The question is which of 15 crystals of space group Pmm2 that contain gallium has a density of 11.6 g/cm³, within 0.1 g/cm³. The density is calculated with PET-OMat-S in UPET 0.3.1, one candidate at a time.

The mean atomic mass of each candidate is already known and is listed below.

| candidate | mean atomic mass (u) |
|---|---|
| AlGaBiP | 84.2 |
| GaTlAsP | 95.0 |
| Ga2In2As3P | 78.1 |
| GaB3Sb4 | 73.6 |
| AlGaIn2Sb3As | 95.8 |
| Ga3InSbAs3 | 83.8 |
| Ta3Cr3Ga2 | 104.8 |
| GaInSbAs | 95.3 |
| AlGa3SbP3 | 56.4 |
| AlGaInAs3 | 72.7 |
| AlGaIn2AsP3 | 61.8 |
| AlGaInSbAs2 | 80.5 |
| Ga2In2AsP3 | 67.1 |
| AlGaAsN | 46.4 |
| AlGaInSb3 | 96.1 |

For crystals of space group Pmm2 that contain gallium, earlier results show that a higher mean atomic mass mostly goes with a higher density, and this guides the choice.

Starting with AlGaInSb3, the result is 5.0 g/cm³. The result is too low, which points to a higher mean atomic mass. The next candidate is therefore Ta3Cr3Ga2, with a mean atomic mass of 104.8 u, and it gives 11.6 g/cm³. This crystal is therefore the one sought, found after two runs.